Among 12 crystals with the wurtzite structure, a crystal with a longitudinal speed of sound of 2.88 km/s, within 0.20 km/s, is sought. Candidates are calculated one after the other with PBEsol in VASP.

For each candidate, the volume per atom has been determined in earlier calculations. These values are collected in the table below.

```
candidate	volume per atom (Å³)
BeS	14.2
GaAs	22.7
BAs	13.6
HfN	14.4
AlAs	22.9
CoAs	14.3
ZnO	11.9
GaN	11.4
AgCl	25.4
InAs	28.3
AgBr	28.9
MgS	22.5
```

In choosing candidates, use is made of earlier results for crystals with the wurtzite structure, in which a lower longitudinal speed of sound was mostly found where the volume per atom was larger. A first calculation was made for BAs, giving 7.75 km/s. That is too high, so the next candidate should have a larger volume per atom: AgBr, with a volume per atom of 28.9 Å³. It gives 2.79 km/s. With this result, the crystal sought is identified, and the search is stopped.